On the share of Mg replaced by Ca required for a prescribed lattice parameter c of Mg4CdO5 (Immm)

The aim is to identify the share of Mg replaced by Ca for which Mg4CdO5 (Immm) exhibits a lattice parameter c of 16.22 Å within 0.07 Å. The calculations employ PBEsol as implemented in Quantum ESPRESSO. Calculations could be carried out only at 0, 25, 50, 75 and 100 %.

We begin at 25 %, which gives 15.72 Å. Because the value is too low and one run alone does not reveal which way to proceed, a second calculation at 75 % is carried out. It returns 16.46 Å.

From a linear estimate through the last two points, the target is expected near 59 %. We therefore run at 50 %, the closest available setting, and obtain 16.19 Å. With this result inside the tolerance, the search is complete after three runs in total.